Mg2ZnHgS4 (I-42m), volume per atom. Want 24.259 Å³, within 0.500 Å³. Will scan share of S replaced by Te. PBEsol+U calculations in VASP. The available settings are 0, 25, 50, 75 and 100 %. Nothing in between can be run.

Run 1, at 75 %, gives 29.280 Å³. Value too high so far. Direction unknown, so tried 100 %. Got 32.105 Å³. A line through the last two points hits the target near 31 %. Closest option is 25 %. Got 24.318 Å³. This is within the tolerance of the target. The search ends.